Goal: a lattice parameter a of 3.72 Å for GaSe (single layer), within 0.01 Å, by tuning the share of Se replaced by S. Calculations: PBE in GPAW 26.7.0. My runs have to be done at one of 0, 33.3, 50, 83.3 and 100 %.

I started at 100 % and got 3.64 Å. My starting point was already at the end of the range, and the result there was too low. That leaves only one direction to go, so the next run was 50 %, which gave 3.73 Å. That matches 3.72 Å within tolerance. Done. Between the runs, an interpolation puts exactly 3.72 Å at about 55.6 %.